We want the lattice parameter a of BeSO4 (I-4) to be 4.19 Å, give or take 0.03 Å. The setting we change is the pressure. Each run is a PBE calculation in VASP. The calculations can be done at 0, 4, 8, 12 and 16 GPa. No other settings are available.

The first try is at 0 GPa, and it gives 4.60 Å. With the value too high, we look to what we know: pressure usually shortens the lattice parameters. This points to 8 GPa, which gives 4.19 Å. Good, that is within the tolerance. No more runs are needed.